### A computational search of films that contain tin for a specified ionisation energy

This search targets an ionisation energy of 4.174 eV, within 0.200 eV, among 13 films that contain tin. Each candidate is calculated separately with PBEsol in the unnamed plane-wave code. Below, each candidate is given with its band gap from prior calculations.

| candidate | crystal structure | film | band gap (eV) |
|---|---|---|---|
| SnPbO3(110) | Cmcm | 6.2 Å | 1.606 |
| SrSnS2(010) | P2_1/c | 17.5 Å | 1.289 |
| GeSn4Te2S3(010) | R3m | 6.2 Å | 0.417 |
| PbSnS2(10-10) | R-3m | 7.1 Å | 0.724 |
| Si2GeSnC2(100) | I-4m2 | 3.5 Å | 0.204 |
| Mg2SnS3(10-10) | P-3m1 | 13.1 Å | 0.894 |
| GeSn2C(100) | Pmn2_1 | 3.9 Å | 0.769 |
| Sn2S3(010) | Pnma | 5.7 Å | 1.579 |
| CaSnO3(10-11) | R-3 | 18.2 Å | 2.172 |
| SnSiO4(100) | I-4 | 7.9 Å | 3.060 |
| SrCdSnH2(11-20) | P3m1 | 14.2 Å | 0.241 |
| SnO2(010) | Pbca | 14.5 Å | 1.462 |
| Si3Sn(11-20) | P3m1 | 4.0 Å, H-capped | 2.666 |

Prior data on films that contain tin link a larger band gap with a higher ionisation energy in most cases. This relation directs the search.

Starting with Si3Sn(11-20), we obtain an ionisation energy of 5.490 eV.

Since the value lies above the target, we choose SnPbO3(110), a crystal with a smaller band gap (1.606 eV). It returns 5.502 eV.

Contrary to the expected trend, SnPbO3(110) moves the result away from the target. The band gap is clearly not the whole story. Since the value lies above the target, we choose GeSn2C(100), a crystal with a smaller band gap (0.769 eV). It returns 4.660 eV.

The last two results, joined by a straight line, point to a band gap of roughly 0.286 eV. SrCdSnH2(11-20), with 0.241 eV, is nearest among those left and returns 4.126 eV.

This crystal meets the target of 4.174 eV within the tolerance, so the search stops here.